Our target is a density of 5.44 g/cm³ for ZrHfTi2Si8 (Cm), within 0.02 g/cm³. We vary the pressure and calculate each setting with PET-MAD-S 1.6 in UPET. Here the calculation accepts only a few settings, namely 0, 2, 4, 6 and 8 GPa.

Our first setting is 0 GPa. It gives 5.35 g/cm³.

The value so far is too low. Since pressure raises the density, we move to 2 GPa, which gives 5.43 g/cm³.

That value lies close enough to the target, 5.44 g/cm³, and we stop after two runs.